# Searching crystals that contain europium for a wanted formation energy

The task: find, among 13 crystals that contain europium, one with a formation energy of −2.8348 eV/atom, to within 0.1000 eV/atom. Each candidate is calculated separately with PBEsol in VASP. Each candidate has a known mean atomic mass, as follows:

```
candidate,structure,mean atomic mass (u)
KEuHfCrO6,F-43m,51.8
KEuCu5Pd5,Cmm2,86.7
EuPdGe3,I4mm,95.3
Eu2MgO3,Immm,62.7
SrEuSi4,I-4m2,58.7
Ca2Eu2As2O,I4/mmm,78.6
Eu3In4Ni4,I-43m,104.5
SrEu2P2O8,R-3m,44.7
EuCo2P2,I4/mmm,66.4
EuAlGa2Pt,Imm2,102.7
BaEuV2O6,P4/mmm,48.7
KEuHfNbO6,P4/nmm,55.8
Eu2TeS,P4/mmm,115.9
```

We use a trend from earlier results. In crystals that contain europium, the formation energy is mostly higher when the mean atomic mass is higher.

1. The search begins with EuCo2P2, which gives −1.0351 eV/atom.
2. The result is above the target. Next: a crystal with a lower mean atomic mass, namely SrEu2P2O8 (44.7 u). Result: −2.9619 eV/atom.
3. A straight line through the last two results puts the target at a mean atomic mass of about 46.1 u. Of the remaining candidates, BaEuV2O6 comes nearest (48.7 u). It gives −2.8639 eV/atom.

This crystal meets the target of −2.8348 eV/atom. The search ends after three runs.